This page records a search among 11 crystals that contain bismuth for a density of 7.4 g/cm³, within 0.3 g/cm³. Each candidate is calculated in turn with LDA in VASP. The mean atomic mass is already known for each candidate and is listed below.

| candidate | mean atomic mass (u) |
|---|---|
| InBi (zinc blende) | 162 |
| CsMgBiO3 (R3m) | 69 |
| Bi2Te3 (R-3m) | 160 |
| LaBi (WC type) | 174 |
| TaBi (rock salt) | 195 |
| Au2Bi (cubic Laves) | 201 |
| BiBrO (P4/nmm) | 102 |
| Pd3Bi (Fm-3m) | 132 |
| BiTe (R-3m) | 168 |
| ZnBi (rock salt) | 137 |
| BiTeI (P3m1) | 154 |

Previous calculations on crystals that contain bismuth mostly show a higher density for those with a higher mean atomic mass. The search was guided accordingly.

For BiTe, the first candidate, a density of 8.9 g/cm³ is calculated. The result is above the target. Bi2Te3, whose mean atomic mass is lower (160 u), is calculated next, and 8.1 g/cm³ is obtained. Following a straight line through the last two results, a mean atomic mass of about 153 u should fit. BiTeI, with 154 u, is the nearest remaining and gives 7.2 g/cm³. 7.2 g/cm³ is calculated for BiTeI, so the target is met.